The question here is which of 9 crystals that contain carbon has a mean nearest-neighbour distance of 2.2148 Å, within 0.0200 Å. The mean nearest-neighbour distance is calculated for one candidate at a time with rSCAN in VASP.

The mean atomic mass of every candidate is already known and is listed in the table below.

| candidate | structure | mean atomic mass (u) |
|---|---|---|
| Si3GeC2 | Cm | 30.15 |
| NbCrCN | P3m1 | 42.73 |
| Ge3Sn2C7 | P3m1 | 44.95 |
| NbWCN | P3m1 | 75.69 |
| Nb2GeC | P6_3/mmc | 67.61 |
| TaCrC2 | R-3m | 64.24 |
| NbMoCN | P3m1 | 53.72 |
| LuNi2B2C | I4/mmm | 54.33 |
| Ti3InC | Pm-3m | 54.09 |

Earlier results for crystals that contain carbon indicate that a higher mean atomic mass mostly goes with a larger mean nearest-neighbour distance, and the workflow uses this to choose among the candidates. Starting the search, NbCrCN is calculated first and gives 2.1032 Å. Since the result lies below the target, a crystal with a higher mean atomic mass is taken next: NbMoCN, at 53.72 u, which gives 2.2036 Å. Since the result lies within the tolerance around the target of 2.2148 Å, this crystal is the one sought, and the search is complete.